Target: a lattice parameter c of 5.131 Å for Zr2Hf3Ti2Si5 (C2), to within 0.005 Å. Variable: pressure. Calculations: PET-MAD-S 1.6, UPET 0.3.1. Calculations are available only at 0, 1.5, 3, 4.5 and 6 GPa.

Starting at 0 GPa, the value obtained is 5.228 Å. It is known that pressure usually shortens the lattice parameters. As the value so far is too high, the search continued with 1.5 GPa. The result was 5.203 Å. A straight line through the last two results puts the target near 5.8 GPa. At 6 GPa, the nearest setting available, the value is 5.134 Å. This meets the target within the tolerance. No further runs were made.